Searching among crystals that contain hafnium for a prescribed formation energy

The question here is which of 9 crystals that contain hafnium has a formation energy of -1.93 eV/atom, within 0.08 eV/atom. The formation energy is calculated with PBEsol in GPAW, for one candidate at a time.

As a starting point, the following table lists the mean nearest-neighbour distance for each candidate, as known from earlier calculations.

| candidate | structure | mean nearest-neighbour distance (Å) |
|---|---|---|
| HfMoAs4 | Cm | 2.5960 |
| Zr7HfN8 | C2/m | 2.2583 |
| Hf3TiNb2N6 | P-3m1 | 2.2031 |
| ZrHfPb2O6 | P4/mmm | 2.2347 |
| HfSn | CsCl type | 3.0305 |
| ZrHf3Pb8 | Cm | 3.0656 |
| Hf2NO | R-3m | 2.2337 |
| Hf3TaC4 | Pm-3m | 2.2843 |
| HfAg3 | Cu3Au type | 2.9446 |

Previous calculations on crystals that contain hafnium indicate that the formation energy is mostly higher where the mean nearest-neighbour distance is larger. This relation, limited to crystals that contain hafnium, is used to choose the next candidate.

Taking Hf3TaC4 as the first candidate, we obtain a formation energy of -0.93 eV/atom. To bring the result down, a crystal with a smaller mean nearest-neighbour distance is chosen, namely Hf2NO at 2.2337 Å, and it yields -2.09 eV/atom. The value is below the target, and the next candidate is therefore Zr7HfN8, whose mean nearest-neighbour distance of 2.2583 Å is larger. Its result is -1.96 eV/atom. This is the crystal that was sought, and the search ends here.